The target is a minimum direct gap of 1.678 eV for MoS2 (R3m), with a tolerance of 0.010 eV. The number of layers is varied, and each setting is calculated with PBE+D3(BJ) in GPAW. Only the values 1, 2, 3 and 4 layers can be sampled in the calculations.

The search begins at 3 layers, which gives 1.605 eV.

The value is too low. With one run, the direction is not yet known. A second run at 2 layers gives 1.683 eV.

The value is within the tolerance. No further runs are needed. The search took two runs.